Among 14 crystals that contain aluminium, I looked for an effective hole mass of 2.693 mₑ to within 0.020 mₑ, calculating one candidate at a time with PBE+D3 in CP2K.

Here is the band gap of each candidate, as found in earlier calculations.

```
candidate  structure  band gap (eV)
LiAlBr4        P-4m2           0.55
InAlN2           R3m           0.53
GaAl3As4       I-42m           1.44
AlGaH6          Imma           1.15
GaAlSb2        P-4m2           0.41
Al2AsP           R3m           1.47
AlInO3           R3c           2.25
Al3GaSb4       I-42m           0.76
Al3Sb2As        P3m1           0.40
AlGaInAs3         Cm           0.40
Al6Sb5As          Cm           0.86
Al2GaAs2P         Cm           1.52
Al4SbAs3        P3m1           0.57
AlGa2As3        Imm2           0.76
```

For crystals that contain aluminium, earlier results show a clear tendency: a larger band gap mostly comes with a larger effective hole mass. I let this guide the choice.

1. I started with Al6Sb5As, which gives 0.187 mₑ.
2. The result is below the target, so I picked AlInO3, whose band gap is larger at 2.25 eV. It gives 2.698 mₑ.

The result for AlInO3 is 2.698 mₑ, close enough to 2.693 mₑ, after two runs in total.